We search 9 crystals that contain magnesium for a band gap of 6.3 eV, allowing 0.2 eV either way. One candidate at a time, the band gap is calculated with r2SCAN+D3(BJ) in VASP 6.6.1.

Earlier calculations give us a starting point: the formation energy of each candidate, shown in the table below.

```json
[
  {"candidate": "MgGeN2", "structure": "P3m1", "formation energy (eV/atom)": -0.595},
  {"candidate": "MgMn2O8", "structure": "P-3m1", "formation energy (eV/atom)": -1.502},
  {"candidate": "MgH2O2", "structure": "P-3m1", "formation energy (eV/atom)": -1.933},
  {"candidate": "Mg2In2Te2O3", "structure": "P-3m1", "formation energy (eV/atom)": -1.454},
  {"candidate": "MgAl2O4", "structure": "spinel", "formation energy (eV/atom)": -3.362},
  {"candidate": "MgGeN2", "structure": "Pna2_1", "formation energy (eV/atom)": -0.821},
  {"candidate": "MgZnCl4", "structure": "P-4m2", "formation energy (eV/atom)": -1.734},
  {"candidate": "MgCdS2", "structure": "P3m1", "formation energy (eV/atom)": -1.260},
  {"candidate": "Mg2ZnAs2", "structure": "P3m1", "formation energy (eV/atom)": -0.610}
]
```

Among crystals that contain magnesium, a higher formation energy usually goes with a smaller band gap, according to earlier results. This helps us decide which candidate to try next.

1. The search opens with MgMn2O8, whose calculated band gap is 1.8 eV.
2. The result is below the target. We therefore move to a lower formation energy and try MgAl2O4 (-3.362 eV/atom), which gives 6.3 eV.

So this crystal is the one we were searching for, and we can stop here.